The question was which of 8 crystals of space group R3m had a Young's modulus of 36.26 GPa, within 2.00 GPa. We calculated the Young's modulus one candidate at a time, with PBEsol in VASP. Earlier calculations had already given us the mean nearest-neighbour distance of all the candidates. They are listed here.

| candidate | mean nearest-neighbour distance (Å) |
|---|---|
| MgPbTeSe | 2.909 |
| MgCdS2 | 2.465 |
| MgSe | 2.569 |
| Mg2ZnCd2Te5 | 2.743 |
| Ge4TeSe3 | 2.677 |
| ZnSiN2 | 1.779 |
| Zn3BeSeS3 | 2.274 |
| Cd2AsI | 2.662 |

Earlier results for crystals of space group R3m showed that those with a larger mean nearest-neighbour distance mostly had a lower Young's modulus. We used that to guide the choice.

1. We started with ZnSiN2, which gave 240.28 GPa.
2. Since the result was above the target, we moved to a larger mean nearest-neighbour distance and took Mg2ZnCd2Te5 (2.743 Å), which gave 37.66 GPa.

This was the crystal we wanted, so we stopped there.